The task is to find, among 12 crystals that contain silver, one with an electron mean free path at 300 K of 16.15 nm ± 0.60 nm. Candidates are calculated one by one with r2SCAN in the unnamed plane-wave code.

Earlier calculations give the Drude plasma energy for each candidate. They are listed below.

```
candidate     structure  Drude plasma energy (eV)
SrGa2Ag3         P6/mmm                     5.311
In4AgAu          P4/mmm                     7.547
ZrAg             P4/nmm                     4.494
Al3Co2Ag         P4/mmm                     4.250
AgPt3            I4/mmm                     5.211
AgPt3        Cu3Au type                     6.532
AgMo3        Cu3Au type                     6.752
MgAg          CsCl type                     8.615
Y3Zn2Ag          P4/mmm                     3.687
InCuAg     half-Heusler                     8.818
In3NiAg            P3m1                     5.323
TiCu4Ag           F-43m                     3.699
```

For crystals that contain silver, earlier results link Drude plasma energy and electron mean free path at 300 K. A higher Drude plasma energy usually comes with a longer electron mean free path at 300 K. The next candidate is chosen on this basis.

MgAg goes first and gives 25.90 nm. The value is too high. So the next pick is AgPt3 (Cu3Au type), whose Drude plasma energy is lower, at 6.532 eV. It gives 11.32 nm. The linear estimate from the last two results is a Drude plasma energy of about 7.222 eV. Among the remaining candidates, In4AgAu is nearest, with 7.547 eV. The result is 13.59 nm. The search ends without a match. The results so far and the rule behind the search put the wanted Drude plasma energy between 7.547 eV and 8.615 eV. No untried candidate falls in that range. The closest result was for In4AgAu, at 13.59 nm.